We set out to find which pressure gives ZrN (rock salt) a lattice parameter a of 4.5331 Å, within 0.0030 Å, by calculating with PET-OMAD-S in UPET. The choice is limited, as the calculations can be carried out only at 0, 2.5, 5 and 10 GPa.

The first run, at 0 GPa, gives 4.5504 Å.

At this point the value is too high. It is well established that pressure usually shortens the lattice parameters, so 5 GPa is the sensible next step. It gives 4.5206 Å.

A straight line through the last two runs reaches the target at about 2.9 GPa. The nearest available setting is 2.5 GPa, which gives 4.5349 Å.

This falls within the tolerance of the target, and the search ends after three runs.